Using the unnamed code with PBE, we determine the biaxial strain in the (001) plane at which the strain normal to the plane of TiSi2 (Fddd) comes to -0.8 %, allowing a tolerance of 0.1 %. Runs are limited to -2.4, -1.2, +1.2 and +2.4 %, and no intermediate settings are available.

A first calculation is made at -2.4 % and gives 0.7 %. So far the value is too high. It is known that a crystal that is stretched in a plane usually gets thinner across it. The search therefore moves to -1.2 %, which gives 0.3 %. A linear estimate from the last two results places the target near +2.1 %. We therefore run at +2.4 %, the closest available setting, and obtain -0.7 %. The result is within the tolerance of the target value, so no further runs are needed.